## The electron affinity of films with (110) faces and the search for a target value

Goal: an electron affinity of 4.33 eV ± 0.20 eV among 11 films with (110) faces. Candidates are calculated one by one (HSE06+D3(BJ), VASP). The crystal structures were relaxed beforehand with PBE. Each candidate's band gap, taken from earlier calculations, is listed below.

```
candidate       crystal structure                     film  band gap (eV)
Al5Sb2As3(110)                  –  10 Å, Sb at the surface            0.9
SrTe(110)               rock salt                    7.1 Å            1.7
HgSe(110)             zinc blende                   11.1 Å            0.9
LuN(110)                rock salt                   10.1 Å            1.6
InAs(110)             zinc blende                   10.9 Å            1.2
Al5As3P2(110)                   –   10 Å, P at the surface            1.5
KBH4(110)                   F-43m                    7.1 Å            6.2
CsCl(110)               rock salt                   22.5 Å            5.3
InSb(110)             zinc blende                   11.7 Å            1.1
CuCl(110)             zinc blende                    9.6 Å            2.7
AlAs(110)             zinc blende                    6.1 Å            0.9
```

Earlier results for films with (110) faces show that those with a larger band gap mostly have a smaller electron affinity. This guides the choice.

First: CuCl(110), giving 3.77 eV.

Too low, hence SrTe(110), with band gap 1.7 eV, which is smaller. It gives 2.60 eV.

SrTe(110) moves away from the target, so band gap is not the only factor. Continuing. Since the value was below the target, Al5Sb2As3(110) was tried next, with a smaller band gap of 0.9 eV. The result was 4.31 eV.

This matches 4.33 eV within the tolerance, so this crystal is the one looked for.